Among 12 crystals of four elements, which reaches a maximum zone-centre phonon frequency without LO shift of 580.9 cm⁻¹ to within 20.0 cm⁻¹? Calculations with UPET 0.3.1 at the PET-MAD-S 1.6 level, one crystal at a time, decide it. Earlier calculations give the bulk modulus of each candidate:

\begin{tabular}{lrr}
\hline
candidate & structure & bulk modulus (GPa) \\
\hline
Ga3AsPN & Imm2 & 97 \\
NaSnIBr2 & P4/mmm & 19 \\
ScZn2CuS4 & I-42m & 74 \\
GeSnPb3C3 & Pm & 69 \\
Al2Ga4SbAs5 & Pm & 61 \\
AlIn4Sb3N2 & R3m & 59 \\
Al6BAs6P & Imm2 & 75 \\
Mg5Zn3Se4S4 & Cm & 56 \\
Cd2HgTe2S & P3m1 & 43 \\
HfTiVN3 & P3m1 & 243 \\
TiMoCN & P3m1 & 267 \\
HfTi2TaN4 & Pmm2 & 238 \\
\hline
\end{tabular}

Among crystals of four elements, a higher bulk modulus has mostly gone with a higher maximum zone-centre phonon frequency without LO shift in earlier results. The choice follows this.

1. The first candidate is TiMoCN, with a maximum zone-centre phonon frequency without LO shift of 686.1 cm⁻¹.
2. Since the value is too high, we pick HfTi2TaN4 with its lower bulk modulus (238 GPa) and obtain 695.8 cm⁻¹.
3. HfTi2TaN4 took the value further from the target despite its bulk modulus, so the rule of thumb has limits here. We continue. Since the value is too high, we pick Al6BAs6P with its lower bulk modulus (75 GPa) and obtain 570.0 cm⁻¹.

That matches 580.9 cm⁻¹ within tolerance, and this crystal is the one looked for, found after three runs.